**Search among crystals of three elements for a wanted effective electron mass**

Which of 10 crystals of three elements has an effective electron mass of 0.47 mₑ, within 0.02 mₑ? To answer this, the effective electron mass was calculated for one candidate at a time with GLLB-SC in GPAW. Before these calculations, the structures had been relaxed with r2SCAN. The minimum direct gap of each candidate, known from earlier calculations, is listed in the following table.

```
candidate  structure  minimum direct gap (eV)
Cd3Se2S           R3                    1.658
Zn5HgTe6        P3m1                    0.947
Ba3SeS2        P-3m1                    4.418
Zn3HgS4         P3m1                    1.884
SrGe6N8         Imm2                    5.188
Zn3SeS2         P3m1                    2.584
ZrHfSe4       P2_1/m                    1.457
NaNO2           Imm2                    4.616
ZnHgS2          P3m1                    1.065
Ge2N2O        Cmc2_1                    4.904
```

Since, for crystals of three elements, a larger minimum direct gap has mostly been found together with a larger effective electron mass, this trend served as a guide for the choice.

For Zn3SeS2, the first candidate, the result is 0.17 mₑ.

Below target. Next is Ba3SeS2, chosen for its larger minimum direct gap (4.418 eV), with the result 0.46 mₑ.

Because this result lies within the tolerance, this crystal is the one sought, identified after two runs.